**Tuning the density of Fe2GeSn (P-6m2) by share of Ge replaced by Si**

For Fe2GeSn (P-6m2), I need the share of Ge replaced by Si that brings the density to 7.464 g/cm³, within 0.040 g/cm³. The runs use PET-OMat-S in UPET 0.3.1. The available settings are 0, 33.3, 66.7 and 100 %, and nothing in between.

I begin with 100 % and get 6.967 g/cm³.

Since the first run sat at an extreme setting and gave too low a value, only one direction is left to search. The next run used 66.7 %. It gave 7.237 g/cm³.

Drawing a straight line through the last two results, I expect the target at about 39 %. At 33.3 %, the nearest setting, the result is 7.490 g/cm³.

This is close enough to 7.464 g/cm³. The search ends after three runs.

The table lists every run so far, in the order of execution.

```
share replaced (%)  density (g/cm³)
100                           6.967
66.7                          7.237
33.3                          7.490
```